The lattice parameter a of TaVWN3 (Amm2) was to be brought to 2.795 Å, within 0.001 Å, by choosing the pressure. Each run used r2SCAN in VASP. Runs were possible only at 0, 1.5, 3 and 6 GPa.

The first run, at 0 GPa, gave 2.808 Å. The value so far was too high. Since pressure usually shortens the lattice parameters, the next run used 1.5 GPa, which gave 2.805 Å.

From a straight line through the last two points, the target lay at about 6.5 GPa. A run at the nearest available setting, 6 GPa, returned 2.795 Å. This was close enough to 2.795 Å to end the search. In total it took three runs.